### Determination of the biaxial strain in the (001) plane at which MgGeO3 (C2/m) attains a specified volume per atom

Calculations with rigid-ion Morse in LAMMPS are carried out at several values of the biaxial strain in the (001) plane until the volume per atom of MgGeO3 (C2/m) lies within 0.03 Å³ of 11.24 Å³. Calculations are available at the following settings only: -2, -1, 0, +1 and +2 %.

A first run at 0 % gives 11.08 Å³. The search has so far produced a value that is too low. Because stretching a crystal usually gives it more volume, it proceeds to +2 %, where the result is 11.42 Å³. Drawing a straight line through the two latest results gives roughly +0.9 %. The run is made at +1 %, the nearest available, and returns 11.24 Å³. This falls within the tolerance of the target, so the search ends.